**Locating the pressure at which KCdF3 (cubic perovskite) attains a given lattice parameter a**

At which pressure does the lattice parameter a of KCdF3 (cubic perovskite) come to 4.28 Å, within 0.01 Å? This was determined from r2SCAN calculations performed in the unnamed code. Runs are available at 0, 3, 6 and 12 GPa and at no other settings.

An initial calculation at 0 GPa returned 4.39 Å. The next setting, 3 GPa, was selected on physical grounds: the value so far was too high, and pressure usually shortens the lattice parameters. This run gave 4.33 Å.

From a linear estimate through the last two runs, the target should be reached at roughly 5.5 GPa. At 6 GPa, the closest accessible setting, the value was 4.28 Å. With this value inside the tolerance, the search was concluded.